The target here is a volume per atom of 14.41 Å³ for Mn2Pd5Pt (P4/mmm), accepted within 0.03 Å³. Runs at different values of the biaxial strain in the (110) plane are calculated with PBEsol in VASP until one meets it. No run can be made at settings other than -1.6, -0.8, 0, +0.8 and +1.6 %.

The first run, at 0 %, gives 14.29 Å³.

So far the value is too low. It is known that stretching a crystal usually gives it more volume, and this points to +0.8 % as the next setting. The run there returns 14.43 Å³.

The search is complete after two runs, because this value is within the tolerance.